**Which biaxial strain in the (0001) plane gives Ti (hcp) the wanted maximum zone-centre phonon frequency without LO shift**

For Ti (hcp), we look for the biaxial strain in the (0001) plane at which the maximum zone-centre phonon frequency without LO shift equals 206.5 cm⁻¹ to within 1.0 cm⁻¹. Each run uses PBEsol in the unnamed code. The available runs cover -3.6, -2.4, -1.2 and 0 % and no other settings.

We start at 0 % and obtain 192.4 cm⁻¹.

Run one was made at the edge of the available settings. Its value was too low, which leaves settings on one side only. Setting -1.2 % comes next and gives 192.8 cm⁻¹.

The value moved toward the target without reaching it. At -2.4 %, further on, the result is 206.8 cm⁻¹.

This is within the tolerance, so the search stops here.

The runs suggest that exactly 206.5 cm⁻¹ corresponds to about -2.37 %.